Identification of a crystal with a prescribed lattice parameter a among crystals of space group Cmmm that contain oxygen

Which of 9 crystals of space group Cmmm that contain oxygen has a lattice parameter a of 6.5219 Å, within 0.0500 Å, is examined here with rSCAN in VASP, the lattice parameter a being calculated for one candidate at a time.

Each candidate's mean atomic mass, already known, is given in the table below.

| candidate | mean atomic mass (u) |
|---|---|
| TiGeO4 | 31 |
| HfSi3O8 | 33 |
| ZrGeO4 | 38 |
| HgPt3O6 | 88 |
| VGaO4 | 31 |
| SiGeO4 | 27 |
| VAlO4 | 24 |
| VInO4 | 38 |
| LiTa2AgO6 | 57 |

Earlier results for crystals of space group Cmmm that contain oxygen show that those with a higher mean atomic mass mostly have a larger lattice parameter a. This trend was used to guide the choice of candidates. The first candidate is VGaO4, for which a lattice parameter a of 6.2751 Å is obtained. This result is too low, so a crystal with a higher mean atomic mass is taken next: ZrGeO4, with a mean atomic mass of 38 u. It gives 6.5316 Å. This crystal meets the target within the tolerance and is thus the one being looked for.